Finding the share of Cd replaced by Zn at which the density of Cd2SnO4 (Pbam) is 7.68 g/cm³, within 0.06 g/cm³, took several PBEsol calculations in the unnamed code, which I describe below. I should add that I can only run the calculations at 0, 25, 50, 75 and 100 % and at nothing in between.

I started at 25 % and got 7.47 g/cm³. It was too low, and without a second point I had no idea which way to go, so I ran 0 % as well, giving 7.65 g/cm³. Since this lies within the tolerance, the search was complete after two runs.